## Finding the pressure that gives GeO2 (rutile) the lattice parameter c we want

Which pressure gives GeO2 (rutile) a lattice parameter c of 2.8733 Å, to within 0.0010 Å? We find out by calculating with r2SCAN in GPAW. We can only run calculations at 0, 3, 6, 9 and 12 GPa, so those are the settings we have to work with.

Running first at 3 GPa, we get 2.8679 Å. Right now we are too low. Here the physics helps: pressure usually shortens the lattice parameters. That points us to 0 GPa, which gives 2.8735 Å. That is within the tolerance, so we stop here after two runs.